**A screen of crystals of space group R3m for a chosen lattice thermal conductivity at 300 K**

Here the aim was a lattice thermal conductivity at 300 K of 28.9 W/(m K), within 2.0 W/(m K), among 9 crystals of space group R3m. Each candidate was calculated in turn at the PBEsol level in the unnamed code.

Each candidate's mean atomic mass, known in advance, appears in the table below.

```
candidate	mean atomic mass (u)
Ga2In5P7	66.45
Ga2In5N7	57.97
Ga2In5As7	88.43
AlGa4N5	37.59
Al2Ga3Sb5	87.19
Al5Sb4As	69.69
Ga7As6P	69.18
Ga2In5Sb7	111.85
Cd5Te4Se	115.14
```

The choice of the next candidate was based on earlier results for crystals of space group R3m, in which a higher mean atomic mass mostly accompanies a lower lattice thermal conductivity at 300 K.

1. We began with Ga2In5Sb7, whose lattice thermal conductivity at 300 K comes out as 8.1 W/(m K).
2. With the value below the target, we turned to Ga2In5As7, whose mean atomic mass is lower at 88.43 u, giving 12.5 W/(m K).
3. Being too low, the value calls for a lower mean atomic mass. For Ga7As6P, with 69.18 u, the result is 28.6 W/(m K).

Since its value matches the target of 28.9 W/(m K) within the tolerance, this crystal is the one that was looked for.